Dependence of the lattice parameter a of MgSe (wurtzite) on share of Se replaced by S

Sought: the share of Se replaced by S that gives MgSe (wurtzite) a lattice parameter a of 4.2101 Å ± 0.0006 Å. Method: r2SCAN. Program: the unnamed code. Calculations are available only at 0, 2.78, 4.17 and 6.25 %.

At 4.17 %, the calculation yields 4.2140 Å.

This is too high. The direction of the dependence is not yet known, so a second run is made at 6.25 %. It gives 4.2098 Å.

This satisfies the tolerance for the target value 4.2101 Å, and the search ends after two runs.